### Searching crystals of space group Pmm2 that contain sulfur for a target formation energy

We have 11 crystals of space group Pmm2 that contain sulfur and want one whose formation energy is -0.3910 eV/atom, give or take 0.0500 eV/atom. We calculate the formation energy for one candidate after another with PBE in VASP.

The table below collects the mean nearest-neighbour distance of each candidate, as earlier calculations give it.

<table>
<tr><th>candidate</th><th>mean nearest-neighbour distance (Å)</th></tr>
<tr><td>Zn4Te2SeS</td><td>2.49</td></tr>
<tr><td>Sn2SeS</td><td>2.85</td></tr>
<tr><td>Zn2Cd2TeSe2S</td><td>2.53</td></tr>
<tr><td>Sn4Te2SeS</td><td>2.98</td></tr>
<tr><td>BaTiH2S2</td><td>2.19</td></tr>
<tr><td>ScCuSO</td><td>2.12</td></tr>
<tr><td>Zr3HfS8</td><td>2.55</td></tr>
<tr><td>Ba2Ge2SO5</td><td>2.07</td></tr>
<tr><td>LiNbSO</td><td>2.08</td></tr>
<tr><td>MgZnSeS</td><td>2.44</td></tr>
<tr><td>Ba2ZrTiS6</td><td>2.60</td></tr>
</table>

Among crystals of space group Pmm2 that contain sulfur, a larger mean nearest-neighbour distance mostly goes with a higher formation energy, judging by earlier results. That guides our choice here.

Our first calculation, for Zn4Te2SeS, gives a formation energy of -0.5665 eV/atom.

Too low. We move to a larger mean nearest-neighbour distance and take Ba2ZrTiS6, whose mean nearest-neighbour distance is 2.60 Å. It gives -1.6995 eV/atom.

The rule of thumb fails for Ba2ZrTiS6, whose result moves away from the target. We note that mean nearest-neighbour distance isn't all that counts and keep going. Since we're below the target, we try Sn4Te2SeS, with its larger mean nearest-neighbour distance of 2.98 Å. It gives -0.3266 eV/atom.

That is too high, so we pick a crystal with a smaller mean nearest-neighbour distance: Sn2SeS, at 2.85 Å, which gives -0.4093 eV/atom.

With -0.4093 eV/atom, Sn2SeS meets the target of -0.3910 eV/atom, and we stop.